What we want is the share of Co replaced by Pd at which Co (hcp) has a volume per atom of 15.6 Å³, give or take 0.2 Å³. To find it, we run SevenNet-0 calculations in SevenNet 0.13.0. Our options for the calculation are 0, 37.5, 50, 75 and 100 %. Any answer has to be one of these.

Our first run is at 50 %, and it returns 13.5 Å³. Too low, then. With a single point there's no telling which direction helps, so we try 0 % and get 10.8 Å³. Drawing a straight line through these two points, the target falls at roughly 89 %. We go to 100 %, the closest setting we can use, and get 15.5 Å³. Here the result is inside the tolerance, and the search is done after three runs.